This search looks for the strain along [010] under uniaxial stress at which LaLuO3 (Pnma) reaches a transverse strain of 0.8 %, within 0.1 %. I ran the calculations with PBE in VASP. Calculations can be carried out at -3, -1.5, +1.5 and +3 % and at no other setting.

Starting point: +1.5 %, result -0.4 %. The last value was too low. Because a crystal that is stretched in one direction usually shrinks across it, I chose -1.5 % for the next run, and it gave 0.4 %.

The linear estimate from the two latest runs is -3.0 %. Taking the nearest setting, -3 %, I obtained 0.8 %. The result lies within the tolerance of the target, so no further runs are needed.